Candidates: 10 crystals that contain potassium. Wanted: a band gap of 0.430 eV, allowing 0.100 eV. Each is calculated in turn with RPBE in Quantum ESPRESSO. Geometries: taken from a prior relaxation with PBE.

Candidates with their known mean atomic mass:

| candidate | mean atomic mass (u) |
|---|---|
| K2MgSnF6 (C2/m) | 34 |
| K2TaNbO6 (R3m) | 45 |
| KNb2BiO6 (P4/mmm) | 53 |
| K4ZnP2 (R-3m) | 41 |
| KTaO3 (cubic perovskite) | 54 |
| KAgO (I4/mmm) | 54 |
| KScTi2O6 (Amm2) | 28 |
| K2MgFeF6 (C2/m) | 27 |
| K3SbTe4 (R3c) | 94 |
| RbKIn2B2P4H2O18 (P1) | 26 |

Past results for crystals that contain potassium: where the mean atomic mass is higher, the band gap is mostly smaller. Choosing candidates on that basis. Started with KTaO3. Its band gap comes out at 2.220 eV. Result above target. Next candidate K3SbTe4, whose mean atomic mass of 94 u is higher. It gives 0.455 eV. This is the crystal sought (target 0.430 eV). Search stopped after two runs.